## A target band gap among crystals that contain arsenic

Which of 10 crystals that contain arsenic has a band gap of 0.25 eV, within 0.06 eV? We calculated the band gap one candidate at a time with AM05 in Elk. All structures were relaxed with PBEsol before these calculations. The mean atomic mass, already known for every candidate, is listed below.

| candidate | structure | mean atomic mass (u) |
|---|---|---|
| Ga3SbAsP | P3m1 | 72.80 |
| Ga2AsP | P-4m2 | 61.34 |
| In2SbAs | P-4m2 | 106.58 |
| Al2InAs3 | I-4m2 | 65.59 |
| AlGa2Sb2As | P3m1 | 80.81 |
| In3SbAsP | P3m1 | 95.35 |
| Al2AsP | P-4m2 | 39.96 |
| AlGa2AsP2 | P3m1 | 50.55 |
| Al3SbAsP | P3m1 | 51.43 |
| AlAs | zinc blende | 50.95 |

The choice is guided by earlier results for crystals that contain arsenic, in which a higher mean atomic mass mostly came with a smaller band gap.

1. The search began with In3SbAsP, with a result of 0.00 eV.
2. Since the result is too low, we chose AlGa2Sb2As, whose mean atomic mass is lower at 80.81 u, and obtained 0.22 eV.

This lies within the tolerance around the target of 0.25 eV, so this crystal is the one sought, found after two runs.